### Screening crystals that contain tantalum by formation energy

To find a crystal with a formation energy of −2.623 eV/atom, within 0.100 eV/atom, among 12 crystals that contain tantalum, we calculate the formation energy of the candidates one by one, with MACE-MPA-0 in MACE. The table below gives the mean nearest-neighbour distance of the candidates, as found in earlier calculations.

<table>
<tr><th>candidate</th><th>structure</th><th>mean nearest-neighbour distance (Å)</th></tr>
<tr><td>TaNbSe5</td><td>Imma</td><td>2.492</td></tr>
<tr><td>TaAlFe2</td><td>Heusler</td><td>2.561</td></tr>
<tr><td>TaWSi4</td><td>Cmmm</td><td>2.636</td></tr>
<tr><td>TaVMoC3</td><td>P3m1</td><td>2.141</td></tr>
<tr><td>TaNbO5</td><td>P-1</td><td>1.893</td></tr>
<tr><td>HfTaNbC3</td><td>I4mm</td><td>2.237</td></tr>
<tr><td>Ta3NbCr8</td><td>P3m1</td><td>2.565</td></tr>
<tr><td>HfTa2NbO8</td><td>Imm2</td><td>2.037</td></tr>
<tr><td>TaWSi2Ge2</td><td>Amm2</td><td>2.672</td></tr>
<tr><td>Ta2NbC3</td><td>Pmc2_1</td><td>2.176</td></tr>
<tr><td>Na2TaNbO6</td><td>C2/c</td><td>2.064</td></tr>
<tr><td>TaNb2AlCo8</td><td>Cm</td><td>2.481</td></tr>
</table>

In earlier results for crystals that contain tantalum, the mean nearest-neighbour distance and the formation energy mostly rise together: a larger mean nearest-neighbour distance tends to come with a higher formation energy. This informs which candidate we take. For Ta2NbC3, the first candidate, the formation energy is −0.127 eV/atom. Too high. The next candidate, TaNbO5, has a smaller mean nearest-neighbour distance of 1.893 Å and gives −2.869 eV/atom. The value falls short, so we go to HfTa2NbO8, whose mean nearest-neighbour distance of 2.037 Å is larger. We obtain −2.935 eV/atom. HfTa2NbO8 did not behave as the rule of thumb predicts, since its result moved away from the target. So the mean nearest-neighbour distance is not everything, and we continue. Since the value is too low, we pick a candidate with a larger mean nearest-neighbour distance. That is TaVMoC3, at 2.141 Å, which yields −0.314 eV/atom. If we draw a straight line through the last two results, the target falls at a mean nearest-neighbour distance of roughly 2.049 Å. The closest candidate left is Na2TaNbO6, at 2.064 Å, which yields −2.646 eV/atom. So this is the crystal in question, and no further candidates need to be checked.